# Finding the pressure that gives BN (zinc blende) the wanted minimum direct gap

We want to find the pressure at which BN (zinc blende) has a minimum direct gap of 8.947 eV, within 0.009 eV. The runs are done with WC in SIESTA 5.4.2. Keep in mind that calculations are available only at 0, 4, 8, 12 and 16 GPa, so the answer has to be one of these settings.

The first run, at 0 GPa, gives 8.856 eV.

A value that is too low at an extreme setting leaves only one direction open. Accordingly, 4 GPa was examined next, and it gave 8.904 eV.

From the last two runs, a linear estimate gives roughly 7.6 GPa. The closest available choice is 8 GPa, where we find 8.950 eV.

That is within the tolerance, which ends the search after three runs.